Which thickness of a film with (001) faces brings the work function of NbC (rock salt) to 3.60 eV, within 0.02 eV, was established by successive PBEsol calculations with Quantum ESPRESSO 7.5. Only the settings 4.4, 6.7, 8.9 and 11.1 Å can be examined, as the runs are restricted to these values.

At 4.4 Å, the initial run yields 3.42 eV. With the first run placed at one end of the range of settings and its result too low, the remaining candidates all lay on one side, and the following run, at 6.7 Å, gave 3.60 eV. This lies within the tolerance, and the search ended there.